Calculations with HSE06 in VASP, carried out for one candidate at a time, are used to find which of 8 crystals of the NiAs type has a minimum direct gap of 4.805 eV within 0.100 eV. A relaxation with PBEsol preceded these calculations and supplied the crystal structures. The table below lists the candidates together with their known mean atomic mass.

```json
[
  {"candidate": "ZnS", "mean atomic mass (u)": 48.7},
  {"candidate": "MgS", "mean atomic mass (u)": 28.2},
  {"candidate": "BeSe", "mean atomic mass (u)": 44.0},
  {"candidate": "PbS", "mean atomic mass (u)": 119.6},
  {"candidate": "GaN", "mean atomic mass (u)": 41.9},
  {"candidate": "CdS", "mean atomic mass (u)": 72.2},
  {"candidate": "ScN", "mean atomic mass (u)": 29.5},
  {"candidate": "BN", "mean atomic mass (u)": 12.4}
]
```

For crystals of the NiAs type, previous results show a smaller minimum direct gap in most cases where the mean atomic mass is higher. This relation directs the search.

1. CdS is taken first and gives 1.787 eV.
2. A result below the target calls for a crystal with a lower mean atomic mass. The next candidate, MgS (28.2 u), gives 4.737 eV.

With its result inside the tolerance, this crystal is the one sought, and no further candidates are examined.